For CdO (single layer), the biaxial strain in its plane is changed until the maximum zone-centre vibration frequency is 436.2 cm⁻¹, within 4.0 cm⁻¹. All runs are done with PBE+D3(BJ) in SIESTA. Only the values -2.4, -1.2, 0 and +2.4 % can be sampled in the calculations.

At 0 %, the first run gives 482.6 cm⁻¹. The value is too high. A second run, at −2.4 %, is needed to see which way to go. It gives 512.9 cm⁻¹. The last two runs, joined by a straight line, point to about +3.7 %. At +2.4 %, the nearest available setting, the result is 435.9 cm⁻¹. At +2.4 %, the value is 435.9 cm⁻¹. This meets the target of 436.2 cm⁻¹. The search took three runs.

The following table gives all runs above, in the sequence in which they were made.

```
strain (%),max. vibration at Γ (cm⁻¹)
0,482.6
-2.4,512.9
2.4,435.9
```